## Finding the biaxial strain in the (0001) plane at which LiYPCl (R3m) reaches a target mean nearest-neighbour distance

The question addressed here is the biaxial strain in the (0001) plane needed for the mean nearest-neighbour distance of LiYPCl (R3m) to reach 2.654 Å within 0.002 Å. It is answered by PBE+D3(BJ) calculations run in GPAW. Calculations are available only at 0, +0.75, +1.5 and +2.25 %.

A first calculation at +1.5 % yields 2.663 Å. So far the value is too high. It is known that stretching a crystal usually moves its atoms apart. The next run accordingly used +0.75 % and obtained 2.653 Å.

With this result inside the tolerance, the search is complete. By interpolation between the runs, the setting for exactly 2.654 Å is about +0.825 %.